Target: a volume per atom of 15.074 Å³ (tolerance 0.008 Å³) for PdPtSi2 (Pmn2_1), to be reached by adjusting the strain along [100] under uniaxial stress. Method PBE, code Quantum ESPRESSO 7.5. Runs are possible at -4.5, -3, -1.5 and 0 % only.

Starting at 0 % gives 15.227 Å³.
Stretching a crystal usually gives it more volume. With the value too high, -3 % is the next setting, and it yields 15.128 Å³.
A straight line through the last two runs reaches the target at about -4.6 %. The nearest available setting is -4.5 %, which gives 15.075 Å³.
At -4.5 %, the result is 15.075 Å³, which meets the target of 15.074 Å³. This took three runs.